Using PBEsol in VASP, I went through 14 crystals of space group P4/mmm that contain ruthenium one at a time to find one with an elastic constant C13 of 193.3 GPa, allowing 4.0 GPa. For each candidate, the formation energy from earlier calculations is shown in the table.

```json
[
  {"candidate": "HfRuN2", "formation energy (eV/atom)": -0.77},
  {"candidate": "TiNbAl2Ru4", "formation energy (eV/atom)": -0.70},
  {"candidate": "TaCoRu2", "formation energy (eV/atom)": -0.20},
  {"candidate": "AgRu3", "formation energy (eV/atom)": 0.36},
  {"candidate": "NiRuSi2", "formation energy (eV/atom)": -0.54},
  {"candidate": "NbIrRu2", "formation energy (eV/atom)": -0.34},
  {"candidate": "NiRuGe2", "formation energy (eV/atom)": -0.19},
  {"candidate": "TiRu6Mo", "formation energy (eV/atom)": -0.09},
  {"candidate": "Ti3AlRu2", "formation energy (eV/atom)": -0.60},
  {"candidate": "CoRuSi2", "formation energy (eV/atom)": -0.60},
  {"candidate": "Ta2NbRu3", "formation energy (eV/atom)": -0.27},
  {"candidate": "NbCo2Ru", "formation energy (eV/atom)": -0.18},
  {"candidate": "Ti3Ru2Mo", "formation energy (eV/atom)": -0.53},
  {"candidate": "Ga2CoRu", "formation energy (eV/atom)": -0.32}
]
```

Earlier results for crystals of space group P4/mmm that contain ruthenium showed that those with a higher formation energy mostly had a higher elastic constant C13, so I used that to guide the choice. I started with NiRuGe2, which gave 156.6 GPa. Since the value was too low, I went for AgRu3, with a higher formation energy of 0.36 eV/atom. It came out at 191.0 GPa. With this crystal inside the tolerance, the search was complete after two runs.